From 12 films with (010) faces, find one with an electron affinity of 3.899 eV, to within 0.070 eV. Candidates are calculated singly with HSE06@PBE in GPAW. All structures come from an earlier relaxation with PBE, a different method.

From earlier calculations, the candidates have the band gaps shown in the table.

```
candidate        crystal structure    film  band gap (eV)
MgHf2O5(010)                  Cmcm  10.4 Å           5.20
Ga2InN3(010)                    Cm   5.0 Å           1.53
MgZnO2(010)                   C2/m   6.1 Å           2.67
TaNbO5(010)                 P2_1/m   7.7 Å           4.39
RbAlO2(010)                 Pna2_1  11.9 Å           4.38
MgSn2O3(010)                P2_1/m   8.0 Å           2.36
ZrHfO4(010)                     Pc  15.2 Å           5.18
TeO2(010)               P2_12_12_1  10.2 Å           4.14
Al2Ga2AsP3(010)                 Cm   9.8 Å           2.24
AlGa2SbAs2(010)               Imm2  18.8 Å           1.11
Ge2SiN4(010)                P2_1/m   6.1 Å           2.50
Mg3Zn3Se5S(010)                 Cm  12.3 Å           3.04
```

To choose the next candidate, use the trend seen earlier for films with (010) faces: those with a larger band gap mostly have a smaller electron affinity.

Starting with RbAlO2(010), the result is 1.459 eV.

To bring the value up, AlGa2SbAs2(010) is taken next, since its band gap is smaller (1.11 eV). The result is 3.925 eV.

Since this result meets the target within the tolerance, this crystal is the answer.